Which of 15 crystals of three elements has a formation energy of -1.8027 eV/atom, within 0.1000 eV/atom? To answer this, PBE calculations in VASP 6.6.1 were run for one candidate at a time.

Values of mean nearest-neighbour distance for all candidates were available from earlier calculations and are tabulated below.

| candidate | structure | mean nearest-neighbour distance (Å) |
|---|---|---|
| GeSiO3 | cubic perovskite | 1.955 |
| Si2Ge3Sn3 | Cm | 2.528 |
| WGeO4 | Pnna | 1.879 |
| HfCrC2 | R-3m | 2.161 |
| TiNb3Co8 | P-4m2 | 2.493 |
| MgV2C2 | P4mm | 2.025 |
| TiMoN | Pmn2_1 | 2.072 |
| Y2Pb2O7 | Fd-3m | 2.292 |
| Zn2In2O5 | P6_3/mmc | 2.043 |
| Ag5PdSn2 | Pmm2 | 2.907 |
| Mg4ZnSe5 | I4/m | 2.717 |
| BaBe3O4 | P-62c | 1.744 |
| MgTi2O5 | Cmcm | 1.900 |
| TiAl2Rh | R-3m | 2.652 |
| HfNiO3 | R-3 | 2.047 |

Earlier results for crystals of three elements showed that those with a larger mean nearest-neighbour distance mostly had a higher formation energy. This trend guided the choice of candidates.

1. Candidate 1, MgTi2O5, gave a formation energy of -3.0268 eV/atom.
2. Below target, so the search moved to a larger mean nearest-neighbour distance: Y2Pb2O7 (2.292 Å) gave -1.8285 eV/atom.

It matched -1.8027 eV/atom within the tolerance, which identified it as the crystal looked for. The search took two runs.